At which biaxial strain in the (001) plane does the strain normal to the plane of NiCu2Sn (Amm2) reach -1.2 %, within 0.2 %? I ran PBEsol calculations in VASP to find out. The settings we could run are -2, -1, +1 and +2 %. Nothing in between was computed.

First run at -2 %: 2.4 %.

The value so far is too high. Since a crystal that is stretched in a plane usually gets thinner across it, the next run goes to +1 %, which gives -1.1 %.

Close enough to the target of -1.2 %. Done after two runs.